# Search for a target maximum zone-centre phonon frequency without LO shift among crystals that contain thallium

Which of 11 crystals that contain thallium has a maximum zone-centre phonon frequency without LO shift of 184.59 cm⁻¹, within 10.00 cm⁻¹? The maximum zone-centre phonon frequency without LO shift is calculated with PBEsol in VASP, one candidate at a time.

Earlier calculations provide the mean nearest-neighbour distance of all candidates. They are listed here.

```json
[
  {"candidate": "LuTl3 (Cu3Au type)", "mean nearest-neighbour distance (Å)": 3.284},
  {"candidate": "TlCuTe2 (P-4m2)", "mean nearest-neighbour distance (Å)": 2.641},
  {"candidate": "TlBiI4 (Cmmm)", "mean nearest-neighbour distance (Å)": 3.107},
  {"candidate": "YTlBr4 (Cmmm)", "mean nearest-neighbour distance (Å)": 2.832},
  {"candidate": "BaMg2Tl (Heusler)", "mean nearest-neighbour distance (Å)": 3.304},
  {"candidate": "TlNiSb2 (P-4m2)", "mean nearest-neighbour distance (Å)": 2.555},
  {"candidate": "Lu3TlC (Pm-3m)", "mean nearest-neighbour distance (Å)": 2.554},
  {"candidate": "MgSc2Tl (Heusler)", "mean nearest-neighbour distance (Å)": 3.055},
  {"candidate": "YTlAu2 (Heusler)", "mean nearest-neighbour distance (Å)": 3.013},
  {"candidate": "TlCuO (P4_322)", "mean nearest-neighbour distance (Å)": 2.057},
  {"candidate": "TlSiP (R3m)", "mean nearest-neighbour distance (Å)": 2.436}
]
```

The choice among crystals that contain thallium is guided by earlier results. Within crystals that contain thallium, a larger mean nearest-neighbour distance mostly comes with a lower maximum zone-centre phonon frequency without LO shift.

TlBiI4 comes first and gives a maximum zone-centre phonon frequency without LO shift of 122.87 cm⁻¹. With the value too low, the next candidate is YTlAu2, with a smaller mean nearest-neighbour distance (3.013 Å). It yields 131.71 cm⁻¹. By a straight line through the two latest results, the target lies near a mean nearest-neighbour distance of 2.451 Å. The nearest remaining candidate is TlSiP, with 2.436 Å, which gives 456.94 cm⁻¹. The last two results, joined by a straight line, point to a mean nearest-neighbour distance of about 2.919 Å. YTlBr4, at 2.832 Å, is the closest left and gives 192.77 cm⁻¹. The search ends with this crystal, which meets the target of 184.59 cm⁻¹ after four runs.